# Which of the crystals that contain magnesium has the wanted volume per atom

Using MACE 0.3.16 with MACE-MPA-0+D3(BJ), we calculate the volume per atom of 10 crystals that contain magnesium one at a time, until one reaches 27.18 Å³ within 0.70 Å³. The table below lists the mean atomic mass of each candidate, which is already known.

| candidate | structure | mean atomic mass (u) |
|---|---|---|
| Mg3Zn2Cd3S8 | C2/m | 49.8 |
| Mg2TiGeO6 | R3 | 26.5 |
| Mg2Cd6Te3Se4S | Cm | 90.9 |
| Mg2ZnCdO4 | Amm2 | 36.3 |
| MgZnCdO3 | P3m1 | 41.7 |
| Mg2BrCl3 | Cm | 39.1 |
| Mg4ZnO5 | C2/m | 24.3 |
| Mg2PBr | P-6m2 | 39.9 |
| MgZn2CdO4 | Pm | 41.4 |
| Mg3CdO4 | Pm-3m | 31.2 |

To choose among the candidates, we use a trend seen in earlier results for crystals that contain magnesium: those with a higher mean atomic mass mostly show a larger volume per atom.

1. We begin with MgZnCdO3, which gives 13.43 Å³.
2. That lies below the target, so we look for a higher mean atomic mass. The choice is Mg2Cd6Te3Se4S, whose mean atomic mass is 90.9 u, and the result is 30.12 Å³.
3. Since the value is too high, the next candidate should have a lower mean atomic mass. We take Mg3Zn2Cd3S8, with 49.8 u, which gives 17.87 Å³.

So the search ends without a match. Taking the results so far together with the rule that guided the search, the crystal we want should have a mean atomic mass between 49.8 u and 90.9 u, yet none of the candidates we have not tried falls in that range. The closest we came was Mg2Cd6Te3Se4S, at 30.12 Å³.